Here the thickness of a film with (010) faces is varied until the calculated mean nearest-neighbour distance of ZnGaAgSe3 (Cm) lies within 0.002 Å of 2.418 Å. All runs use SevenNet-0 in SevenNet 0.13.0. The available settings are 4, 6, 8 and 10 Å, and runs at any other setting are not possible.

The initial run is made at 8 Å and returns 2.448 Å.

This is too high, and a single run does not show which way the setting should move, so a second run follows at 4 Å. It gives 2.419 Å. This meets the target within the allowed tolerance, and the search ends with two runs in total.